# Screening films that contain silicon for a target work function

Among 9 films that contain silicon, one with a work function of 4.2 eV within 0.1 eV is sought. r2SCAN calculations in VASP, one candidate at a time.

The mean nearest-neighbour distance of the candidates, from earlier calculations:

| candidate | crystal structure | film | mean nearest-neighbour distance (Å) |
|---|---|---|---|
| TiSi(010) | Cmmm | 8.3 Å | 2.6304 |
| LaNiSi2(001) | Cmcm | 6.1 Å | 2.5211 |
| ZrSiSe(100) | P4/nmm | 5.4 Å | 2.6554 |
| CrSi2(0001) | P6_422 | 6.3 Å | 2.4008 |
| NiIrSi2(100) | Pmn2_1 | 3.4 Å | 2.2223 |
| Si2GeC5(010) | Cm | 7.5 Å | 1.6767 |
| Mo2SiC(100) | Pmn2_1 | 6.0 Å | 2.0889 |
| Ni2MoSi3(11-20) | R3m | 3.7 Å | 2.2576 |
| PtRuSiGe(100) | P2_1 | 9.6 Å | 2.4787 |

Previous results for films that contain silicon mostly pair a larger mean nearest-neighbour distance with a smaller work function, and candidates are chosen accordingly.

For TiSi(010), the first candidate, work function is 3.5 eV. Below the target, so a smaller mean nearest-neighbour distance is tried next. NiIrSi2(100), at 2.2223 Å, gives 4.6 eV. A straight line through the last two results gives a mean nearest-neighbour distance of about 2.3707 Å. The nearest candidate left, CrSi2(0001) with 2.4008 Å, gives 4.2 eV. This crystal is the one looked for, and the search ends here.